Target: a longitudinal speed of sound of 5.9 km/s, within 0.1 km/s, for one of 9 crystals that contain phosphorus. Calculations are done one at a time with MACE-MPA-0 in MACE. From previous calculations, the mean nearest-neighbour distance of each candidate is listed below.

| candidate | mean nearest-neighbour distance (Å) |
|---|---|
| Al8In2Sb4AsP5 (Cm) | 2.462 |
| Al2AsP (P-4m2) | 2.409 |
| Ni4P3S5 (R3) | 2.193 |
| Hg3Sb2P4 (P-43m) | 2.673 |
| Li4HgP2 (R-3m) | 2.512 |
| Al2B2SbP3 (Fmm2) | 2.145 |
| Ga3InSb3P (Pm) | 2.559 |
| CrCoAsP (P3m1) | 2.321 |
| B7Sb3P4 (R3m) | 2.045 |

Earlier results for crystals that contain phosphorus show that those with a larger mean nearest-neighbour distance mostly have a lower longitudinal speed of sound. This guides the choice.

1. Starting with Li4HgP2, the longitudinal speed of sound comes out at 4.1 km/s.
2. The result lies below the target. The next candidate therefore has a smaller mean nearest-neighbour distance: Ni4P3S5, at 2.193 Å, which gives 6.3 km/s.
3. Drawing a straight line through the two latest points gives a mean nearest-neighbour distance of roughly 2.251 Å. CrCoAsP, with 2.321 Å, is nearest and yields 5.3 km/s.

Nothing found. The rule and the results so far put the wanted mean nearest-neighbour distance between 2.193 Å and 2.321 Å. No candidate left untried lies in that window. Nearest was Ni4P3S5, at 6.3 km/s.